# Finding the pressure at which HgPbTe2 (R-3m) reaches a given lattice parameter a

To find the pressure that gives HgPbTe2 (R-3m) a lattice parameter a of 4.417 Å within 0.003 Å, I ran vdW-DF-cx calculations in SIESTA. Settings other than 0, 1, 2 and 3 GPa cannot be run.

Run one, at 0 GPa: 4.443 Å.

The value so far is too high. Since pressure usually shortens the lattice parameters, the next run was 2 GPa, which gave 4.395 Å.

The last two runs give a linear estimate of about 1.1 GPa. The next run is at 1 GPa, the nearest setting, and gives 4.416 Å.

The result is within the tolerance. The search is finished after three runs.